For VSnAs2Cl2 (P2/m), the question is which pressure yields a lattice parameter a of 5.553 Å, within 0.004 Å. The answer is sought through rVV10 calculations performed with the unnamed plane-wave code. Only the settings 0, 0.5, 1, 1.5 and 2 GPa are accessible to the calculations.

The run at 0 GPa returns 5.617 Å. At this stage the result is too high. It is known that pressure usually shortens the lattice parameters. The search therefore moves to 1 GPa, where the value is 5.575 Å.

The straight line through the previous two results meets the target at about 1.52 GPa. Taking the nearest available setting, 1.5 GPa, the value obtained is 5.555 Å. The target is thereby reached within the tolerance, which ends the search after a total of three runs.